The aim is to find the strain along [010] under uniaxial stress at which SrZrO3 (Pnma) has a volume per atom of 13.75 Å³, to within 0.01 Å³. Calculations use PET-OMat-S+D3(BJ) in UPET. The available settings are -3, -2, -1 and 0 %. No other settings can be run.

The search begins at 0 %, which gives 13.89 Å³.

So far the value is too high. We know that stretching a crystal usually gives it more volume. The search therefore moves to -2 % and obtains 13.75 Å³.

This is within the tolerance, so the search ends.